The search looks for the strain along [1-100] under uniaxial stress that brings the volume per atom of BN (P-6m2) to 9.077 Å³ within 0.010 Å³, using GFN1-xTB calculations in tblite 0.8.0. The available settings are -4.5, -3, -1.5 and 0 %. Runs at other settings are not possible.

At -1.5 %, the first calculation gives 9.164 Å³. The current value is too high. Since stretching a crystal usually gives it more volume, the next run uses -3 %, which gives 9.070 Å³. The tolerance is met, which completes the search after two runs. Interpolated setting for exactly 9.077 Å³: about -2.89 %.